### Crystals that contain phosphorus screened by band gap

Among 10 crystals that contain phosphorus, one with a band gap of 0.648 eV, within 0.060 eV, was sought. Each candidate was calculated in turn with PBEsol+D3 in GPAW. Relaxed structures were taken from prior r2SCAN calculations. Each candidate's mean atomic mass was known beforehand, as listed here.

| candidate | mean atomic mass (u) |
|---|---|
| AlGaIn4Bi4P2 (C222) | 121.15 |
| AlGaIn4P6 (Cm) | 61.82 |
| AlIn3AsP3 (P3m1) | 67.41 |
| AlP (zinc blende) | 28.98 |
| Zn3Si2GeP6 (C2) | 42.57 |
| Zn3P2 (Ia-3) | 51.62 |
| AlP (wurtzite) | 28.98 |
| Al3InP4 (Amm2) | 39.96 |
| In4SbAs2P (Cm) | 95.23 |
| Al3GaAs3P (Pm) | 50.80 |

For crystals that contain phosphorus, earlier results indicated that the band gap is mostly smaller where the mean atomic mass is higher. This was used to pick candidates.

The first calculation, for Al3GaAs3P, gave a band gap of 1.262 eV.

This was too high, so a crystal with a higher mean atomic mass came next: In4SbAs2P, with a mean atomic mass of 95.23 u. It gave 0.000 eV.

A straight line through the last two results put the target at a mean atomic mass of about 72.42 u. Of the crystals left, AlIn3AsP3 came nearest (67.41 u), and it gave 0.525 eV.

From the last two results, a straight line pointed to a mean atomic mass of about 60.89 u. The remaining crystal closest to this was AlGaIn4P6, with 61.82 u. Its result was 0.917 eV.

The search closed without a result. From the values obtained and the rule that guided the choice of candidates, the mean atomic mass sought lay between 61.82 u and 67.41 u. Of the candidates still untried, none fell between these limits. Among the crystals computed, AlIn3AsP3 was closest, at 0.525 eV.